We want to find the strain along [010] under uniaxial stress at which Al4SbAsP2 (Pmm2) has a volume per atom of 22.21 Å³, to within 0.02 Å³. The calculations use GFN1-xTB in tblite 0.8.0. In this set of calculations, runs are possible at -2, -1, 0, +1 and +2 % and nowhere in between.

We start at +2 % and get 22.36 Å³.
We are too high at the moment. Recall that stretching a crystal usually gives it more volume. Following that, we try +1 % next, which gives 22.29 Å³.
Going by a straight line through the two latest runs, the target sits at about -0.1 %. We run at 0 % and obtain 22.20 Å³.
This lands close enough to 22.21 Å³, and we stop.